# Tuning the lattice parameter c of Si3Ge3PbC (R3m) by pressure

The aim is to find the pressure at which Si3Ge3PbC (R3m) has a lattice parameter c of 9.5865 Å, to within 0.0070 Å. Calculations were carried out with GFN1-xTB in tblite 0.8.0. Results can be obtained at 0, 1.5, 3 and 6 GPa, but not at intermediate or further settings.

A first calculation at 0 GPa gives a value of 9.7310 Å. The result up to this point is too high. Given that pressure usually shortens the lattice parameters, the setting 1.5 GPa is taken next, and it gives 9.6782 Å. From a linear estimate based on the last two runs, about 4.1 GPa is expected to give the target. The calculation is therefore run at 3 GPa and returns 9.6384 Å. Fitting a straight line to the two most recent points suggests about 5.0 GPa. The closest setting that can be used is 6 GPa, where the result is 9.5877 Å. The tolerance is satisfied with this run, which concludes the search after four runs.